The question is at which strain along [0001] under uniaxial stress the transverse strain of TiSiC2 (R3m) reaches -0.16 %, within 0.03 %. We answer it with PBE calculations in VASP 6.6.1. The settings we can actually compute are -1.6, -0.8, +0.8 and +1.6 %, and no others.

The first calculation is at -0.8 %, and it gives 0.17 %. We are too high at the moment. We know that a crystal that is stretched in one direction usually shrinks across it. That points to +0.8 %, which gives -0.17 %. That is inside the tolerance. No further runs are needed. An interpolation between the runs puts the exact target, -0.16 %, near +0.753 %.